**Locating the share of Sn replaced by Ge at which MgSn5O6 (single layer) reaches a target mean nearest-neighbour distance**

At which share of Sn replaced by Ge does the mean nearest-neighbour distance of MgSn5O6 (single layer) reach 2.073 Å, within 0.006 Å? This is answered with r2SCAN calculations in the unnamed code. Runs are available only at 0, 20, 60, 80 and 100 %.

Starting at 100 %, the calculation gives 2.002 Å. The first run used the setting at one end of the range, and its value came out too low. That leaves only the settings on one side, so 80 % is tried next. It gives 2.005 Å. The value moved toward the target without reaching it, so the next run goes further, to 20 %. It gives 2.071 Å. This meets the target of 2.073 Å within tolerance, so no further runs are needed.